Crystals of space group Immm: selection by maximum zone-centre phonon frequency without LO shift

Goal: among 11 crystals of space group Immm, find one with a maximum zone-centre phonon frequency without LO shift of 749 cm⁻¹, within 20 cm⁻¹. Maximum zone-centre phonon frequency without LO shift is calculated one candidate at a time with PET-OMat-S in UPET 0.3.1. Mean atomic mass is already known for all candidates:

```
candidate  mean atomic mass (u)
AlIn5P6                      66
TiNb2C3                      45
AlIn5As6                     88
AlIn5Sb6                    111
Ga8Pb3                      107
Mn2Fe3                       55
Sc3In2N5                     43
Sc3Al2N5                     26
Y4InN5                       54
Zr3VO8                       38
ZrMo2N3                      54
```

Among crystals of space group Immm, earlier results link a higher mean atomic mass to a lower maximum zone-centre phonon frequency without LO shift in most cases. The search uses this to pick the next candidate.

1. Starting point Ga8Pb3, result 220 cm⁻¹.
2. Result too low. Next candidate Zr3VO8, mean atomic mass 38 u, lower than before. Result 751 cm⁻¹.

Match found after two runs: this is the crystal that was sought.